We ask at which shear strain between [100] and [010] the band gap of Ga4Te3Se (Pm) reaches 0.911 eV, within 0.006 eV, and answer this with GLLB-SC calculations in GPAW 26.7.0. The geometries used throughout were relaxed beforehand with r2SCAN+D3(BJ), a different method from the one used for the properties. Runs are available at 0, +1.5, +3 and +4.5 % and at no other settings.

A first run at 0 % returns 0.929 eV.

Because the first run was already at a limit of the range and came out too high, the remaining choices all fall on one side. +1.5 % was next in line and produced 0.912 eV. This is within the tolerance of the target value, so the search ends here after two runs.